Among 11 crystals of space group P2_1/m, one is sought whose band gap equals 2.793 eV, to within 0.200 eV. Candidates are calculated one after another with PBE0@PBE, using GPAW. The calculations rest on crystal structures obtained beforehand by relaxation with PBEsol. For all candidates, the mean atomic mass is available beforehand and appears in the table that follows.

| candidate | mean atomic mass (u) |
|---|---|
| GaBiS3 | 74.98 |
| RbSO2F | 33.70 |
| ZrSi2N4 | 29.06 |
| InBiS3 | 84.00 |
| LaYO3 | 55.16 |
| Rb2AgPO4 | 46.72 |
| Y2O3 | 45.16 |
| MgSnO2 | 43.75 |
| AlBiS3 | 66.43 |
| SrSO3 | 33.54 |
| HfSi2N4 | 41.53 |

For crystals of space group P2_1/m, the band gap has been found in most cases to decrease as the mean atomic mass increases, which informs the selection of the next candidate. Starting with Y2O3, the calculated band gap amounts to 5.286 eV. This result is too high, so a crystal with a higher mean atomic mass is taken next: AlBiS3, whose mean atomic mass is 66.43 u. It gives 2.761 eV. With this value the search is complete, as this crystal meets the requirement.